Search over pressure for the wanted lattice parameter a of ZnSnO2 (P4mm)

The question for ZnSnO2 (P4mm) is at which pressure its lattice parameter a reaches 3.856 Å, within 0.003 Å. We are answering it with PBE+D3(BJ) calculations in the unnamed plane-wave code. Runs are only possible at 0, 1, 2 and 4 GPa.

Starting from 1 GPa, we get 3.895 Å. So far the result is too high. Since pressure usually shortens the lattice parameters, we moved to 4 GPa next, and that gave 3.854 Å. This meets the target of 3.856 Å within the tolerance, and the search is finished.